Finding the biaxial strain in the (001) plane that gives Na2CO3 (C2/m) a chosen strain normal to the plane

In this search, the setting that changes is the biaxial strain in the (001) plane, and the goal is a strain normal to the plane of 0.74 % for Na2CO3 (C2/m), within 0.20 %. All runs use PBE in the unnamed code. The calculations can only be carried out at a fixed set of settings, namely -1.5, -0.75, +0.75 and +1.5 %.

The first run, at +1.5 %, gives −1.45 %. It is known that a crystal that is stretched in a plane usually gets thinner across it. Because the result obtained so far is too low, the next run uses −0.75 %, and it yields 0.79 %. That result lies within the tolerance, and the search ends here, after two runs.